Target: a band gap of 3.2 eV for AlBN2 (P3m1), within 0.2 eV. The setting varied is share of Al replaced by In, and each run is carried out with PBEsol in ABINIT. Runs are possible at 0, 33.3, 66.7 and 100 % and at no other setting.

The search begins with a run at 0 %. The result is 4.1 eV. The first run used a setting at the end of the available range, and its result was too high. Only settings on one side therefore remain, and the next to try is 66.7 %, which gives 2.0 eV. The last two runs, joined by a straight line, point to about 29 %. Running at the nearest available setting, 33.3 %, gives 3.1 eV. That is within the tolerance of the target value, and no further runs are needed.